Data for crystals that contain rhodium: locating a given density of states near the Fermi level

A density of states near the Fermi level of 0.968 states/eV per atom, to within 0.030 states/eV per atom, is sought among 11 crystals that contain rhodium. Each candidate in turn is calculated with LDA in Quantum ESPRESSO. The structures used had previously been relaxed with PBEsol. Each candidate is listed below together with its mean atomic mass, which is already known.

```
candidate  structure  mean atomic mass (u)
AlFePtRh        Pmmm                  95.2
RhPb       CsCl type                 155.1
PtRhRu2       I4/mmm                 125.0
AlFePdRh        Pmmm                  73.0
Cu2PtRh       I4/mmm                 106.3
Co6RhRu         Pmm2                  69.7
CoRhRu2         Pmm2                  91.0
Sr2RhO4       I4/mmm                  48.9
PtRhIr2       I4/mmm                 170.6
NbCo2Rh       P4/mmm                  78.4
Al4CuRh       P4/mmm                  45.7
```

Earlier results for crystals that contain rhodium show that those with a higher mean atomic mass mostly have a higher density of states near the Fermi level. This trend, which holds for crystals that contain rhodium, guides the choice of candidates.

Beginning with PtRhIr2, the result is 1.260 states/eV per atom. The result is above the target, which points to a crystal with a lower mean atomic mass. PtRhRu2, whose mean atomic mass is 125.0 u, gives 1.202 states/eV per atom. Too high, so the search moves to a lower mean atomic mass. AlFePtRh, at 95.2 u, yields 0.979 states/eV per atom. Being within the tolerance, this crystal satisfies the search, and no further candidates are examined.